A survey of crystals that contain boron for a target formation energy

Which of 10 crystals that contain boron attains a formation energy of -0.383 eV/atom, within a tolerance of 0.040 eV/atom? Candidates are calculated in turn, at the rev-vdW-DF2 level in Quantum ESPRESSO 7.5.

The mean atomic mass is already known for every candidate and is listed in the following table.

| candidate | structure | mean atomic mass (u) |
|---|---|---|
| GaBN2 | Amm2 | 27.1 |
| AlB2N3 | P-6m2 | 15.1 |
| BSbAs2 | P-3m1 | 70.6 |
| GaBSb2N4 | Pmm2 | 47.5 |
| Al3GaB2N6 | Cm | 21.4 |
| BSb | P4/nmm | 66.3 |
| Ga2B3SbAs6 | P3m1 | 61.9 |
| GaBAsN | Amm2 | 42.4 |
| GaIn2B3N6 | P-6 | 34.7 |
| Al4B2P3N3 | P3m1 | 22.0 |

For crystals that contain boron, previous results indicate that the formation energy tends to be higher when the mean atomic mass is higher. This tendency informs which candidate is tried.

First in line is BSb, with a calculated formation energy of 0.901 eV/atom. The next candidate, Al3GaB2N6, has a lower mean atomic mass, namely 21.4 u, since the last result was too high. Its value is -0.893 eV/atom. Of the candidates not yet calculated, GaIn2B3N6, with a mean atomic mass of 34.7 u, lies nearest to the linear estimate of 34.2 u. It gives -0.312 eV/atom. On a linear estimate from the last two results, the target corresponds to a mean atomic mass of roughly 33.1 u. The closest remaining candidate is GaBN2, at 27.1 u, which yields -0.613 eV/atom. No crystal meeting the target of -0.383 eV/atom was found. On the basis of the results and of the rule by which candidates were chosen, its mean atomic mass ought to lie between 27.1 u and 34.7 u. None of the untried candidates falls there, and the closest result, that of GaIn2B3N6, was -0.312 eV/atom.